At which biaxial strain in the (0001) plane does the in-plane stress of MgZn2O3 (P3m1) come to −1.917 GPa, within 0.400 GPa? Calculations with rigid-ion Morse in LAMMPS 22 Jul 2025 are used to answer this. Only the following settings can be computed: -2.4, -1.2, +1.2 and +2.4 %.

The search begins at +2.4 %, which gives 2.578 GPa.

So far the result is too high. It is known that more stretching needs more tensile stress. This points to +1.2 % as the next setting, and it gives 1.733 GPa.

The last step went the right way but not far enough, so the next run is at −1.2 %. It gives −2.179 GPa.

This run is within the tolerance. No further settings are tried.